The task is to find, among 11 crystals of space group Amm2 that contain oxygen, one whose effective electron mass equals 0.501 mₑ to within 0.060 mₑ. Candidates are calculated one after another with PBEsol, using SIESTA 5.4.2. Before these calculations, the structures were relaxed with a different method, r2SCAN.

Earlier calculations provide the band gap of each candidate, as listed below.

| candidate | band gap (eV) |
|---|---|
| NaTaO3 | 2.202 |
| Ca8BiAs3O2 | 1.186 |
| HfTiAl4O10 | 3.174 |
| K3TaNb2O9 | 1.891 |
| Ba3HfTi2O9 | 2.505 |
| BaSn2PbO6 | 0.862 |
| Ca2TaBiO6 | 3.292 |
| Sr2HfTiO6 | 2.490 |
| NaNbO3 | 1.989 |
| Ca8Bi3AsO2 | 0.998 |
| Sr2TaBiO6 | 3.470 |

Among crystals of space group Amm2 that contain oxygen, previous calculations indicate that a larger band gap usually goes with a larger effective electron mass. This trend informs which candidate to examine next. The first calculation, for Sr2HfTiO6, yields 1.736 mₑ. The result exceeds the target, and the search turns to a smaller band gap. The choice is Ca8BiAs3O2, at 1.186 eV, which yields 0.243 mₑ. With the value below the target, K3TaNb2O9 is chosen for its larger band gap of 1.891 eV. Its result is 0.463 mₑ. With this value close to 0.501 mₑ, the search has found its crystal after three runs.